### Searching films that contain iron for a target net spin moment per atom

Search among 11 films that contain iron for one with a net spin moment per atom of 1.805 μB, with a tolerance of 0.070 μB. The net spin moment per atom of each candidate is calculated in turn, with PBEsol in the unnamed code. From earlier runs, the density of states near the Fermi level of each candidate is as follows.

| candidate | crystal structure | film | DOS within 0.2 eV of the Fermi level (states/eV per atom) |
|---|---|---|---|
| LiFeO2(11-20) | R-3m | 5.6 Å | 0.4 |
| EuFe2As2(101) | I4/mmm | 7.4 Å | 1.6 |
| FeCo8Ni3(10-10) | P-31m | 3.7 Å | 1.4 |
| FeBi2(101) | I4/mcm | 8.7 Å | 1.0 |
| FeNi3B4(010) | Amm2 | 7.1 Å | 0.4 |
| LiLaFe2Si2(100) | – | 8 Å, Li at the surface | 0.8 |
| Fe3Co5Ni5Ru2(010) | – | 9 Å, Ru at the surface | 1.4 |
| Mn4Fe9Pd2(001) | – | 13 Å, Pd at the surface | 1.2 |
| Sr2FeClO3(100) | P4/nmm | 7.7 Å | 0.2 |
| Fe5Ni(010) | Cmmm | 7.8 Å | 1.1 |
| CaFe2P2(100) | I4/mmm | 7.6 Å | 0.7 |

Among films that contain iron, a higher density of states near the Fermi level has mostly gone with a larger net spin moment per atom in earlier results, so the choice is made with that in mind.

A first calculation on Sr2FeClO3(100) returns 0.625 μB.

The result lies below the target, so the search moves to a higher density of states near the Fermi level. FeBi2(101), at 1.0 states/eV per atom, gives 0.765 μB.

Since this falls short, a candidate with a higher density of states near the Fermi level is chosen: EuFe2As2(101) (1.6 states/eV per atom), which returns 1.806 μB.

The search ends with EuFe2As2(101), which gives 1.806 μB, close enough to 1.805 μB.